Which share of Br replaced by I gives NaBrO3 (P2_13) a band gap of 3.894 eV, within 0.020 eV? Runs with PBEsol in VASP 6.6.1 settle it. The available settings are 0, 25, 50, 75 and 100 %, and no others can be run.

The search starts at 25 %, with a result of 4.135 eV. That is too high, and one run does not show which way to go. A second run at 0 % gives 4.438 eV. A straight line through the last two runs reaches the target at about 45 %. The nearest available setting is 50 %, which gives 3.881 eV. That result is close enough to 3.894 eV. The search stops after three runs.